Calculations with PBEsol in the unnamed code determine which strain along [001] under uniaxial stress brings the volume per atom of Ca3Cu2Cl2O4 (I4/mmm) to 13.86 Å³, within 0.03 Å³. For this search, runs are limited to -2.4, -1.2, 0, +1.2 and +2.4 %.

At +1.2 %, the first calculation yields 14.15 Å³. So far the result is too high. It is known that stretching a crystal usually gives it more volume. The next setting is therefore -1.2 %, and it yields 13.88 Å³. The value is within the tolerance. The search ends.